## Tuning the mean nearest-neighbour distance of RbNa5S6 (Amm2) by varying the biaxial strain in the (010) plane

The aim was a mean nearest-neighbour distance of 2.493 Å for RbNa5S6 (Amm2), within 0.001 Å, by varying the biaxial strain in the (010) plane. Calculations used LDA in VASP 6.6.1. Only -1.5, 0, +1.5 and +3 % are available as settings for the runs.

The run at 0 % gives 2.486 Å.

It is known that stretching a crystal usually moves its atoms apart. The result so far was too low, so the next setting was +3 %. This gave 2.497 Å.

A straight line through the last two runs reaches the target at about +1.9 %. The nearest available setting is +1.5 %, which gives 2.492 Å.

This meets the target within the tolerance. The search required three runs.